The question is which of 10 films that contain nickel has a maximum atomic spin moment equal to 0.92 μB to within 0.09 μB. Candidates are calculated one after another with PBE, using SIESTA. Atomic positions and cell parameters were taken from a preceding PBEsol relaxation.

Table: density of states near the Fermi level of each candidate, taken from earlier calculations.

| candidate | crystal structure | film | DOS within 0.2 eV of the Fermi level (states/eV per atom) |
|---|---|---|---|
| FeNi3(100) | Pmmn | 4.0 Å | 1.227 |
| CoNiCu(100) | I4mm | 4.9 Å | 1.274 |
| InNi6Pd(110) | – | 8 Å, In at the surface | 1.508 |
| ZnFeNi2(110) | Pmmm | 8.1 Å | 0.698 |
| Ni2Pt(001) | Immm | 15.5 Å | 1.564 |
| Ni6Pt(100) | C2/m | 5.0 Å | 1.724 |
| Fe5Ni(010) | Cmmm | 7.8 Å | 0.966 |
| Fe4Ni(100) | C2/m | 5.7 Å | 1.017 |
| FeCo2Ni2(100) | C2/m | 7.1 Å | 1.155 |
| NiPt(11-20) | R-3m | 9.4 Å | 1.529 |

Among films that contain nickel, a higher density of states near the Fermi level has mostly gone with a smaller maximum atomic spin moment in earlier results. The next candidate is chosen on this basis.

Candidate 1: FeNi3(100). Calculated maximum atomic spin moment: 2.99 μB.

Above target. Selecting a higher density of states near the Fermi level: Ni6Pt(100), density of states near the Fermi level 1.724 states/eV per atom, result 0.77 μB.

To raise the result, Ni2Pt(001) is chosen, whose density of states near the Fermi level is lower (1.564 states/eV per atom). Its value is 0.84 μB.

This crystal is the one sought, and the search ends.